Target: mean nearest-neighbour distance of Al6AsP5 (Cm) equal to 2.3821 Å within 0.0008 Å, varying strain along [001] under uniaxial stress. Method PET-MAD-S 1.6, code UPET. There are no runs outside -2, -1, 0, +1 and +2 %, so intermediate settings cannot be checked.

At -2 % the result is 2.3642 Å.

The last value is too low, and stretching a crystal usually moves its atoms apart. The next setting is therefore -1 %, with a result of 2.3711 Å.

Fitting a line through the last two results puts the target near +0.6 %. I ran the nearest setting, +1 %: 2.3799 Å.

Not far enough yet, so further along at +2 %. Result: 2.3820 Å.

Within tolerance. The answer is +2 %, with 2.3820 Å (four runs in total).